### Screening of crystals that contain platinum for a given volume per atom

The aim was to find which of 10 crystals that contain platinum has a volume per atom of 17.5 Å³, within 0.3 Å³. Candidates were calculated one after another using AM05 in VASP. The following table lists the mean atomic mass, which is known for every candidate.

| candidate | structure | mean atomic mass (u) |
|---|---|---|
| Be12Pt | I4/mmm | 23 |
| AlPt3 | Cu3Au type | 153 |
| Rb2PtC2 | P-3m1 | 78 |
| InCuAgPt | Pmmm | 120 |
| Pt4GePb | P-6m2 | 177 |
| Al4Ni3Pt | Pm | 60 |
| TiPtSi2 | Pmmm | 75 |
| PtAs | NiAs type | 135 |
| PtSi | wurtzite | 112 |
| PtSn | NiAs type | 157 |

For crystals that contain platinum, earlier results indicate that the volume per atom is mostly larger where the mean atomic mass is higher. The choice of candidates follows this trend.

We started with PtSn, which gave 20.0 Å³. With the result above the target, we turned to PtAs, whose mean atomic mass of 135 u is lower. It yielded 17.5 Å³. It is therefore the crystal that was looked for. The search required two runs.